The share of As replaced by P at which the density of Al2SbAs (P-4m2) reaches 3.54 g/cm³, within 0.03 g/cm³, is sought. It is determined by calculations with r2SCAN+D3(BJ) in VASP. Runs are limited to the following settings: 0, 25, 50, 75 and 100 %.

Starting at 25 %, the calculation yields 3.92 g/cm³.

This is too high. Since one run does not show which direction to take, a second run is made at 50 %, giving 3.80 g/cm³.

The change was in the right direction but too small. A run further on, at 100 %, gives 3.53 g/cm³.

Agreement with the target within the tolerance is reached, and the search is closed, three runs having been made.

The following table lists every run mentioned in the preceding text, in the sequence in which the runs were made.

```
share replaced (%),density (g/cm³)
25,3.92
50,3.80
100,3.53
```